Finding the strain along [001] under uniaxial stress at which LiCrS2 (C2/m) reaches the wanted volume per atom

To see where the volume per atom of LiCrS2 (C2/m) comes to 14.863 Å³ within 0.007 Å³, I varied the strain along [001] under uniaxial stress and calculated each case with PBEsol in VASP 6.6.1. Any run I do has to be at one of -0.5, 0, +0.5 and +1 %, as no other settings are possible.

At 0 %, the first result was 14.914 Å³.

The value so far was too high. Since stretching a crystal usually gives it more volume, I knew which side to go to, and the next run at -0.5 % gave 14.867 Å³. Close enough to the target, so I stopped here.